To determine the share of Si replaced by Ge that gives SiO2 (P6_3/mmc) a band gap of 5.15 eV (within 0.10 eV), I performed calculations with r2SCAN+D3(BJ) in the unnamed code. Calculations are available only at the following settings: 0, 25, 50, 75 and 100 %.

A first calculation at 0 % yields 6.06 eV. I began at one end of the range of settings, and the result there was too high. All remaining candidates lie on the opposite side, so the second run uses 50 %. It gives 5.16 eV. The result falls within the tolerance, and two runs were enough to reach it.